Biaxial strain in the (110) plane needed for a chosen volume per atom in Sr3HfTiO7 (I4mm)

The volume per atom of Sr3HfTiO7 (I4mm) should come to 14.426 Å³, within 0.020 Å³. I search over the biaxial strain in the (110) plane, with SevenNet-0 in SevenNet. I can only run the calculation at 0, +0.75, +1.5 and +2.25 %.

I start at 0 %. It gives 14.168 Å³.

So far the result is too low. I know that stretching a crystal usually gives it more volume. That points to +1.5 %, and there I got 14.437 Å³. This is close enough to 14.426 Å³. The search ends after two runs.